Among 11 crystals of space group Fm-3m, which one has a minimum direct gap close to 7.64 eV? We accept anything within 0.20 eV. Each run is an HSE06@PBE calculation in GPAW 26.7.0. Before these calculations, the crystal structures had been relaxed. The method for that was r2SCAN.

Each candidate comes with a known mean atomic mass. The table shows these values.

```
candidate	mean atomic mass (u)
Sr2HfSiO6	47.78
Cs2SnCl6	66.36
NaHf2BiO6	68.49
Ba2TaInO6	66.64
Cs2SnPbBr6	107.12
K3InF6	34.61
Tl3BiCl6	103.48
Cs2TaNbO6	63.57
Ba2ZrHfO6	64.04
Cs2RbBiF6	67.43
K2PtCl6	54.00
```

Earlier results for crystals of space group Fm-3m show a trend. Those with a higher mean atomic mass mostly have a smaller minimum direct gap. We use this to guide the choice.

1. First up is Sr2HfSiO6, which gives 6.20 eV.
2. That is too low. So we want a crystal whose mean atomic mass is lower. We take K3InF6, with a mean atomic mass of 34.61 u. It gives 7.64 eV.

That result falls inside the tolerance. The search ends here with this crystal, after two runs.